Using PET-OMAD-S in UPET, we calculate the Debye temperature of 11 crystals of space group P4/mmm in sequence until one reaches 348 K within 10 K. Previous calculations provide the following values of mean nearest-neighbour distance for the candidates:

```
candidate   mean nearest-neighbour distance (Å)
Mg4GeSn                                  2.8110
RhRe                                     2.6643
MgZnAg6                                  2.8279
PtIr                                     2.7363
Na2BrCl                                  2.8905
Ca2AsH                                   2.5239
Na2Li4HgPb                               2.9728
NiRu                                     2.5636
ScHfN2                                   2.2301
Na2Mg3P2S                                2.6136
ZnPd                                     2.6256
```

Prior data on crystals of space group P4/mmm link a larger mean nearest-neighbour distance with a lower Debye temperature in most cases. This relation directs the search.

1. Starting with Mg4GeSn, we obtain a Debye temperature of 332 K.
2. To raise the result, the search moves to a smaller mean nearest-neighbour distance with PtIr (2.7363 Å), which gives 347 K.

This is the crystal sought, and the search ends after two runs.